Among 11 single layers, which one has an effective electron mass of 0.130 mₑ, within 0.020 mₑ? r2SCAN calculations in VASP 6.6.1 are run for one candidate at a time.

The table below gives the minimum direct gap of every candidate. These values come from earlier calculations.

| candidate | minimum direct gap (eV) |
|---|---|
| CdSnBi4Te8 | 0.517 |
| ScBi2SbTe6 | 1.448 |
| Al2TeSe | 2.495 |
| Bi4Te3Se3 | 1.440 |
| HgCl2 | 2.893 |
| AlN | 4.167 |
| PbClF | 4.684 |
| GaIn5Te6 | 1.791 |
| HgI2 | 2.211 |
| CdH2O2 | 2.888 |
| HgBr2 | 2.518 |

Among single layers, those with a larger minimum direct gap mostly have a larger effective electron mass. The search uses this.

Starting with HgI2 gives an effective electron mass of 0.461 mₑ. Above the target. A smaller minimum direct gap is needed, so CdSnBi4Te8 comes next, with 0.517 eV. Its result is 0.118 mₑ. Result: CdSnBi4Te8, with 0.118 mₑ. This meets the target.